Among 9 crystals that contain cadmium, we seek one with a shear modulus of 27 GPa within 2 GPa. The calculations use PET-OMat-S as implemented in UPET, one candidate at a time. Known values of the volume per atom, from earlier calculations, are listed for each candidate in the table.

\begin{tabular}{lrr}
\hline
candidate & structure & volume per atom (Å³) \\
\hline
MnCd3Te4 & P-43m & 35.020 \\
HfCd2GeO6 & R3 & 11.841 \\
CdPb2Te2Se & P-3m1 & 31.307 \\
Zn4CdTe2Se2S & Cm & 26.366 \\
CdSn3O4 & Pm-3m & 15.982 \\
CdCoIrSi & P4mm & 14.045 \\
Al2CdSe4 & spinel & 23.557 \\
MnCd & CsCl type & 18.075 \\
Zn3Cd3Te5Se & Cm & 31.834 \\
\hline
\end{tabular}

Among crystals that contain cadmium, those with a larger volume per atom mostly have a lower shear modulus, according to earlier results. The search uses this trend.

Our first candidate, CdPb2Te2Se, yields 14 GPa. Since the value is below the target, we try Zn4CdTe2Se2S, with a smaller volume per atom of 26.366 Å³. This gives 23 GPa. The last two results define a straight line. It meets the target at a volume per atom of roughly 24.170 Å³. We take Al2CdSe4 (23.557 Å³), the nearest candidate left, and obtain 26 GPa. With this result inside the tolerance, the search identifies this crystal and stops.